Among 15 crystals of three elements, one is sought whose effective hole mass equals 0.562 mₑ to within 0.100 mₑ. Candidates are calculated in turn with LDA, using VASP 6.6.1.

For each of the candidates, the minimum direct gap is already known from previous calculations and is shown below.

```
candidate	structure	minimum direct gap (eV)
NbSbC2	R3m	1.3
Zn4CdSe5	I-4m2	1.0
Zn5TeS4	I-4m2	1.2
Mg3TeS2	P3m1	1.2
Ba3CaO8	R-3	2.5
Na2Zn3Te4	P-43m	1.0
MgZn2S3	Cc	2.5
VGaO4	Cmcm	3.2
Sn3Se2S4	P-1	1.0
SnSiO4	I-4m2	2.9
NbAlO4	Cmmm	1.4
HfGeO4	Cmmm	1.6
Sc2CdS4	I-4	2.6
Tl2TeCl6	Fm-3m	2.4
Al2GaAs3	I-4m2	1.3
```

The choice follows a trend seen in earlier results for crystals of three elements, in which a larger minimum direct gap mostly goes with a larger effective hole mass. The first candidate is SnSiO4, for which the effective hole mass comes out as 2.755 mₑ. The value lies above the target. The search therefore turns to HfGeO4, whose minimum direct gap of 1.6 eV is smaller, and obtains 1.615 mₑ. A smaller minimum direct gap is called for, as the last value was too high. For Zn4CdSe5, with a minimum direct gap of 1.0 eV, the calculation gives 0.198 mₑ. Being too low, this result points to a crystal with a larger minimum direct gap. The choice falls on Zn5TeS4 (1.2 eV), which yields 0.444 mₑ. As the result falls short of the target, the next candidate should have a larger minimum direct gap. NbSbC2, with 1.3 eV, gives 0.497 mₑ. This crystal is the one sought, and the search concludes after five runs.